The target is a strain normal to the plane of 1.89 % for EuPdPtAs2 (P4/nmm), with a tolerance of 0.40 %. The biaxial strain in the (001) plane is varied, and each setting is calculated with SevenNet-0 in SevenNet. Only the values -3, -1.5, +1.5 and +3 % can be sampled in the calculations.

At +3 %, the first run gives −4.14 %.
The last value was too low. It is known that a crystal that is stretched in a plane usually gets thinner across it. This points to +1.5 % as the next setting. The run gave −2.07 %.
The last two runs, joined by a straight line, point to about −1.4 %. At −1.5 %, the nearest available setting, the result is 2.11 %.
This value is close enough to the target. The search is complete after three runs.